The aim of this series of runs is to find the biaxial strain in its plane at which the film height of SnSeS (single layer) reaches 3.042 Å, within 0.004 Å. Each run is a PBEsol calculation in GPAW. The settings available for runs are -1.6, -0.8, 0, +0.8 and +1.6 %, and each run uses exactly one of them.

The search begins at −0.8 %, where the result is 3.081 Å.

This is too high, and a single run does not show which way to move, so a second run is made at 0 %, which gives 3.061 Å.

From a straight line through the previous two points, the target should lie at about +0.76 %. The run at +0.8 %, the closest setting available, returns 3.040 Å.

That result lies close enough to the target of 3.042 Å, and no further runs were needed.